At which strain along [110] under uniaxial stress does the uniaxial stress of NbP (I4_1md) reach −6.355 GPa, within 0.600 GPa? We answer this with r2SCAN calculations in VASP 6.6.1. Only the settings -1.6, -0.8, +0.8 and +1.6 % can be used.

The search begins at +0.8 %, which gives 3.056 GPa. The value so far is too high. Since more stretching needs more tensile stress, the next setting is −0.8 %. It gives −3.103 GPa. A linear estimate from the last two runs puts the target near −1.64 %. We run at −1.6 %, the closest setting, and get −6.240 GPa. The result meets the target of −6.355 GPa within the tolerance. The search ends after three runs.